The task was to set the biaxial strain in the (110) plane so that ZrTi3O8 (P-4m2) had a density of 4.272 g/cm³, within 0.007 g/cm³. Calculations with r2SCAN in GPAW answered it. The answer had to come from runs at -3.6, -2.4, -1.2 and 0 %. Those were the only settings allowed.

At 0 %, the first run gave 4.135 g/cm³. The current value was too low. The next step followed from the fact that stretching a crystal usually lowers its density. We chose -2.4 %. It gave 4.226 g/cm³. A linear estimate put the target at about -3.6 %. The next run used -3.6 %, the nearest setting. Result: 4.275 g/cm³. This lay within the tolerance of the target, so we stopped.